# Screening films that contain oxygen for a specified electron affinity

To find a crystal with an electron affinity of 3.31 eV, within 0.06 eV, among 10 films that contain oxygen, the candidates are calculated successively with WC in SIESTA 5.4.2. These calculations start from structures that had already been relaxed with PBEsol.

The candidates, together with their band gaps from earlier calculations, are listed below.

| candidate | crystal structure | film | band gap (eV) |
|---|---|---|---|
| LiNbO3(001) | C2/c | 9.8 Å | 2.817 |
| SrHf2PbO6(100) | I-42m | 8.6 Å | 2.903 |
| Sc2Si2O7(110) | C2/m | 5.1 Å | 3.677 |
| AlCuO2(11-20) | P6_3/mmc | 7.1 Å | 1.613 |
| MgZn2O3(100) | Cmc2_1 | 4.9 Å | 2.460 |
| AlHO2(010) | Pnma | 7.1 Å | 3.962 |
| HfTiO4(100) | C2/m | 5.1 Å | 2.636 |
| LaLuY2O6(010) | – | 8 Å, Lu at the surface | 2.916 |
| LiTaO3(11-20) | R3c | 5.1 Å | 3.837 |
| Ba2LaNbO6(010) | C2/m | 12.1 Å | 3.006 |

In earlier results for films that contain oxygen, the band gap and the electron affinity mostly move in opposite directions, those with a larger band gap having a smaller electron affinity. This serves as a guide to the choice.

The first candidate is AlHO2(010), for which the electron affinity comes out as 2.63 eV. Since the value falls short of the target, the next candidate should have a smaller band gap. The choice falls on LaLuY2O6(010) (2.916 eV), which gives 1.54 eV. With LaLuY2O6(010), the result moves away from the target, in contrast to what the rule of thumb suggests. Since the band gap is clearly not decisive by itself, the search is continued. Being too low, this value points to a crystal with a smaller band gap. AlCuO2(11-20), with 1.613 eV, is calculated next and gives 3.28 eV. This identifies the crystal sought, and the search concludes after three runs.